The aim here is to find the biaxial strain in the (0001) plane for which LiTi2BiO6 (R3) has a minimum direct gap of 2.737 eV, within 0.006 eV, using PBEsol calculations in VASP 6.6.1. Runs are limited to -1.5, 0, +1.5 and +3 %, and no intermediate settings are available.

The first run, at 0 %, gives 2.807 eV.

This is too high, and a single run does not show which way to go, so a second run is made at +3 %. It gives 2.740 eV.

With this, the target of 2.737 eV is met within the tolerance, and the search stops here.